**Pressure as a control on the elastic constant C12 of MgSe (rock salt)**

We sought the pressure at which the elastic constant C12 of MgSe (rock salt) reached 39.96 GPa to within 0.40 GPa, using PBEsol calculations in Quantum ESPRESSO 7.5. The available runs covered 0, 1.5, 3, 4.5 and 6 GPa and no other settings.

Starting at 1.5 GPa, we obtained 36.30 GPa. The value was below the target, and the direction was not yet known, so we tried 0 GPa next. This gave 33.97 GPa. A straight line through the last two runs reached the target at about 3.9 GPa. The nearest available setting was 4.5 GPa, which gave 40.78 GPa. The results at 1.5 GPa and 4.5 GPa bracketed the target. A run at 3 GPa, between the two, gave 38.55 GPa. Between the neighbouring settings 3 GPa and 4.5 GPa the result passed the target of 39.96 GPa, but both values were outside the tolerance. We therefore recorded 4.5 GPa, whose value of 40.78 GPa was closest, and noted that a straight line between the two results reached the target at about 3.9 GPa.